The task is to find the strain along [100] under uniaxial stress at which AgIrWMo (Pmm2) has a Fermi velocity of 3.898 ×10⁵ m/s, to within 0.009 ×10⁵ m/s. The Fermi velocity is calculated with LDA in GPAW. Runs are possible at -1.6, -0.8, 0, +0.8 and +1.6 % and at no other setting.

We start at +0.8 %. The result is 3.921 ×10⁵ m/s. The first result exceeds the target. A second point is needed to see the direction, so we calculate at -0.8 % and get 4.014 ×10⁵ m/s.

Since the result moved away from the target, the next setting is +1.6 %, in the opposite direction. It gives 3.874 ×10⁵ m/s. The search ends without a match. The results for +0.8 % and +1.6 %, which sit next to each other among the available settings, lie on either side of 3.898 ×10⁵ m/s, and neither is within the tolerance. The best of them is +0.8 % with 3.921 ×10⁵ m/s. A straight line between them meets the target near +1.19 %.